The elastic constant C33 of ZnS (wurtzite) is to reach 140.64 GPa within 0.80 GPa. The biaxial strain in the (0001) plane needed is found by calculations with PBEsol in Quantum ESPRESSO. Only the settings 0, +0.75, +1.5 and +2.25 % are available for runs.

First run at 0 % gives 151.19 GPa.

+0.75 % is tried next, as the first run, made at the outermost setting, came out too high and left settings on one side only. Result: 145.44 GPa.

A straight line through the last two results points to about +1.38 %. The nearest setting, +1.5 %, gives 140.49 GPa.

That matches 140.64 GPa within tolerance, and the search stops here, after three runs.

Runs in chronological order:

| strain (%) | C33 (GPa) |
|---|---|
| 0 | 151.19 |
| 0.75 | 145.44 |
| 1.5 | 140.49 |